For LaS (rock salt), the pressure is varied until the lattice parameter a comes within 0.0020 Å of 5.7640 Å, with each setting calculated in the unnamed plane-wave code at the PBEsol level. Only the settings 0, 0.5, 1, 1.5 and 2 GPa are available for runs.

The initial setting is 0 GPa, for which the calculation gives 5.8052 Å. Because pressure usually shortens the lattice parameters and the current value is too high, 0.5 GPa is chosen for the next run. It yields 5.7949 Å. The last two runs are joined by a straight line, which meets the target at roughly 2.00 GPa. A run at 2 GPa, the nearest available setting, yields 5.7645 Å. The search therefore ends, the target of 5.7640 Å having been reached within the tolerance after three runs.